The aim is to identify the shear strain between [110] and [001] for which InP (zinc blende) exhibits a minimum direct gap of 0.513 eV within 0.007 eV. The calculations employ PBEsol as implemented in Quantum ESPRESSO 7.5. Runs could be performed exclusively at 0, +1.2, +2.4 and +3.6 %, and no intermediate settings were considered.

The search starts at 0 % and returns 0.557 eV.

A result that is too high at the outermost setting leaves only one direction open. The subsequent run therefore used +2.4 %, for which the value was 0.472 eV.

The straight line through the preceding two runs meets the target at roughly +1.2 %. At the nearest available setting, +1.2 %, the result is 0.516 eV.

This value lies within the tolerance, and the search therefore ends after three runs.